Using HSE06 in VASP 6.6.1, I calculate the band gap of one candidate at a time until one of 8 crystals that contain zinc reaches 3.26 eV, within 0.20 eV. All structures come from an earlier relaxation with r2SCAN.

As a guide, here is the known mean atomic mass of each candidate.

```
candidate          mean atomic mass (u)
MgZn3SeS3 (Pm)                    49.45
ZnSe (rock salt)                  72.18
MgZnCd2Se4 (Amm2)                 78.80
MgZn3SeS3 (R3m)                   49.45
Rb2ZnSeSO6 (R-3m)                 40.30
Zn4TeSe2S (Cm)                    72.39
Ba2ZnWO6 (Fm-3m)                  61.99
ZnAgAuGeTe4 (P2)                 119.16
```

Earlier results for crystals that contain zinc show that those with a higher mean atomic mass mostly have a smaller band gap. I use this to guide my choice. My first calculation is for ZnSe, and it gives 0.00 eV. To bring the value up, I go to a crystal with a lower mean atomic mass: Rb2ZnSeSO6 (40.30 u). It gives 5.49 eV. Too high, so the next candidate should have a higher mean atomic mass. I pick MgZn3SeS3 (Pm), with 49.45 u, which gives 3.18 eV. With this crystal I have found the one with 3.26 eV, after three runs in all.